The question is which pressure brings the minimum direct gap of GaBPN (P3m1) to 2.285 eV, within 0.020 eV. It is answered by PBE0@PBE calculations carried out with GPAW 26.7.0. Before the calculations, the structures were relaxed using PBE. Runs are available at 0, 5, 10 and 15 GPa and at no intermediate or further settings.

The first calculation is done at 0 GPa and gives 1.911 eV. With the first run at the edge of the range giving too low a value, the search could only move in one direction. 10 GPa was therefore used next and gave 2.177 eV. A linear estimate from the last two results gives about 14.1 GPa. The closest setting that can be used is 15 GPa, and it gives 2.283 eV. The result is within the tolerance, which ends the search. In total, three runs were needed.

The table below lists all runs described above in the order in which they were carried out.

<table>
<tr><th>pressure (GPa)</th><th>minimum direct gap (eV)</th></tr>
<tr><td>0</td><td>1.911</td></tr>
<tr><td>10</td><td>2.177</td></tr>
<tr><td>15</td><td>2.283</td></tr>
</table>